Target: a shear modulus of 94.41 GPa, within 3.00 GPa, among 10 crystals of space group P3m1. Calculations are SevenNet-0+D3(BJ) in SevenNet 0.13.0, one candidate per run.

Earlier calculations give the following formation energies for the candidates:

```
candidate,formation energy (eV/atom)
YScAlN3,-1.6545
Ga2In2TeSe3,-0.4524
TiSnS4,-0.9460
Al4TeSeS2,-0.6357
Al4TeSe2S,-0.6008
HfSn3SeS7,-0.8066
YScGaN3,-1.3343
GaIn3Se3S,-0.5290
YScInN3,-1.2687
Zn4TeSe3,-0.5910
```

Among crystals of space group P3m1, a higher formation energy has mostly gone with a lower shear modulus in earlier results, so I let that guide the choice.

1. I started with Al4TeSeS2 and got 11.89 GPa.
2. Too low. I moved to YScAlN3, whose formation energy is lower (-1.6545 eV/atom), and got 95.63 GPa.

That matches 94.41 GPa within tolerance, so I have my crystal.